## Screening sheets that contain selenium for a target minimum direct gap

We search 10 sheets that contain selenium for one with a minimum direct gap of 1.61 eV. A deviation of up to 0.05 eV is accepted. Each candidate is calculated in turn with PBE+D3(BJ) in GPAW 26.7.0.

Earlier calculations give the mean nearest-neighbour distance of each candidate. The table lists them.

| candidate | form | mean nearest-neighbour distance (Å) |
|---|---|---|
| Pt3SeS5 | 2 layers | 2.41 |
| MoSe2 | single layer | 2.53 |
| Sn4TeSe4S3 | 2 layers | 2.67 |
| SrSbSe3 | 2 layers | 2.64 |
| ZrSeS | turned 180°, Se over Zr | 2.60 |
| Ga3Se2S | single layer | 2.43 |
| GaIn5Se5S | single layer | 2.58 |
| Bi4Te2Se3S | single layer | 2.92 |
| SbAsTe2Se | 2 layers | 2.88 |
| Sb2Te2Se | parallel, Se over Sb | 2.94 |

Within sheets that contain selenium, crystals with a larger mean nearest-neighbour distance mostly show a smaller minimum direct gap. This comes from earlier results. It guides which candidate we try.

Bi4Te2Se3S is the first candidate. It gives a minimum direct gap of 1.13 eV.

The result is too low. The search moves to a smaller mean nearest-neighbour distance. The next candidate is SbAsTe2Se, at 2.88 Å. It yields 0.63 eV.

The result for SbAsTe2Se is further from the target than before. This runs against the rule of thumb. Other factors besides the mean nearest-neighbour distance play a part. The search continues. Since the result is too low, the next candidate has a smaller mean nearest-neighbour distance. It is GaIn5Se5S, whose mean nearest-neighbour distance is 2.58 Å. The calculation gives 1.79 eV.

A linear estimate from the last two results points to a mean nearest-neighbour distance of about 2.63 Å. The closest remaining candidate is SrSbSe3, with 2.64 Å. Its result is 1.59 eV.

This value is close enough to 1.61 eV. The search is complete after four runs.